Task: find the biaxial strain in the (110) plane that brings the mean nearest-neighbour distance of BaSr2Nb3O9 (P4/mmm) to 2.2251 Å (tolerance 0.0002 Å). Method: PET-OMat-S, program: UPET. Only the following settings are available for calculation: 0, +0.8, +1.6 and +2.4 %.

The search begins at +0.8 %, where the value is 2.2227 Å. The last result is too low, and stretching a crystal usually moves its atoms apart. Accordingly, +1.6 % is tried next. It yields 2.2247 Å. Not yet far enough. Continuing to +2.4 % yields 2.2252 Å. The deviation from the target 2.2251 Å is within the tolerance. The search ends here.